The aim is to find the biaxial strain in the (111) plane at which MgO (rock salt) has a band gap of 4.31 eV, within 0.04 eV. The runs were made with PBEsol in VASP. Runs are possible at -1.5, 0, +1.5 and +3 %, and not at any setting in between.

Starting at 0 %, the calculation gives 4.65 eV. This is too high. With only one run, the direction is not yet known, so a second run is made at +3 %. It gives 3.99 eV. The last two results, joined by a straight line, reach the target at about +1.5 %. A run at +1.5 %, the nearest setting, gives 4.31 eV. At +1.5 %, the value of 4.31 eV meets the target of 4.31 eV, after three runs.